### Finding the biaxial strain in the (10-10) plane that gives MnGaRu2 (Heusler) a set in-plane stress

The biaxial strain in the (10-10) plane is sought at which the in-plane stress of MnGaRu2 (Heusler) comes to 5.7 GPa (tolerance 0.7 GPa). Method: HSE06 in the unnamed plane-wave code. The search is restricted to the settings -1.5, -0.75, +0.75 and +1.5 %.

At +0.75 %: 3.1 GPa.

The current value is too low. As more stretching needs more tensile stress, +1.5 % is the setting to try next. It gives 5.9 GPa.

This lies within the tolerance. Done after two runs.

An interpolation between the runs gives about +1.446 % for exactly 5.7 GPa.